Which of 13 crystals that contain fluorine reaches a density of 6.0 g/cm³, within 0.2 g/cm³? PBE+D3(BJ) calculations in the unnamed code test one candidate at a time.

The mean atomic mass of each candidate is already known:

\begin{tabular}{lr}
\hline
candidate & mean atomic mass (u) \\
\hline
BaMgPF (P4/nmm) & 52.9 \\
H2CClF (P2\_1) & 13.7 \\
HgF2 (CdI2 type) & 79.5 \\
BaMgAsF (P4/nmm) & 63.9 \\
ZrF2 (P3m1) & 43.1 \\
CuF2 (CdCl2 type) & 33.8 \\
HgC4F6 (P-1) & 33.0 \\
KF (rock salt) & 29.0 \\
BaZnSbF (P4/nmm) & 85.9 \\
BaMgSbF (P4/nmm) & 75.6 \\
BeF (R-3m) & 14.0 \\
PbF2 (fluorite) & 81.7 \\
Na2AgAsF6 (I4mm) & 34.3 \\
\hline
\end{tabular}

For crystals that contain fluorine, earlier results suggest that the density is mostly higher where the mean atomic mass is higher, so the choice follows the mean atomic mass.

H2CClF comes first. Its density is 1.6 g/cm³. To go up, the next choice is BaMgSbF, whose mean atomic mass of 75.6 u is higher. It gives 4.9 g/cm³. The result is too low. Next comes BaZnSbF, whose mean atomic mass is higher (85.9 u). It gives 6.0 g/cm³. This is the crystal that was wanted, and the search ends.